### A target mean nearest-neighbour distance among crystals of space group P3m1

This section searches 14 crystals of space group P3m1 for a mean nearest-neighbour distance of 2.556 Å, with a tolerance of 0.020 Å. Each candidate is calculated in turn with WC using Quantum ESPRESSO 7.5.

The table below lists each candidate together with its mean atomic mass, which is known beforehand.

| candidate | mean atomic mass (u) |
|---|---|
| Al2InAs3 | 66 |
| NiIrRu2 | 113 |
| MgZnO2 | 30 |
| AlGaSbAs | 73 |
| AlGaSbP | 62 |
| Ga2SbAs | 84 |
| LaAlP2 | 57 |
| Si5Ge | 36 |
| GaInP2 | 62 |
| MgCdHgS3 | 72 |
| SiGe | 50 |
| AlGa2InAs2N2 | 57 |
| Si3Ge | 39 |
| CdHgSeS | 106 |

Earlier results for crystals of space group P3m1 show that those with a higher mean atomic mass mostly have a larger mean nearest-neighbour distance. This guides the choice of candidates.

The search starts with MgZnO2, whose mean nearest-neighbour distance comes out as 1.973 Å. Too low a value calls for a higher mean atomic mass, so NiIrRu2 (113 u) follows. It gives 2.568 Å. This is the crystal that was looked for, and the search ends.